Finding the biaxial strain in the (0001) plane at which Al2AsP (R3m) reaches a given in-plane stress

The target is an in-plane stress of -0.8 GPa for Al2AsP (R3m), with a tolerance of 0.1 GPa. The setting to be varied is the biaxial strain in the (0001) plane. All runs use GFN1-xTB in tblite 0.8.0. Runs are possible at -1, -0.5, +0.5 and +1 %, and at no other setting.

We begin at +0.5 %. The result is 0.7 GPa.

So far the result is too high. It is known that more stretching needs more tensile stress. The search therefore moves to -0.5 %. The value there is -0.8 GPa. That value falls within the tolerance, and the search stops here.